Finding the pressure that gives Pt (fcc) a chosen density

For Pt (fcc), the density depends on the pressure. The search seeks a density of 21.090 g/cm³, within 0.020 g/cm³. The calculations use MACE 0.3.16 with MACE-MPA-0. Calculations are available only at 0, 1.5, 3, 4.5 and 6 GPa.

A first calculation at 0 GPa yields 20.607 g/cm³. So far the value was too low. The search moved to 3 GPa because pressure raises the density. This run gave 20.850 g/cm³. A linear estimate from the last two runs puts the target near 6.0 GPa. The closest setting is 6 GPa, which gives 21.083 g/cm³. The value is within the tolerance of the target, so the search stopped.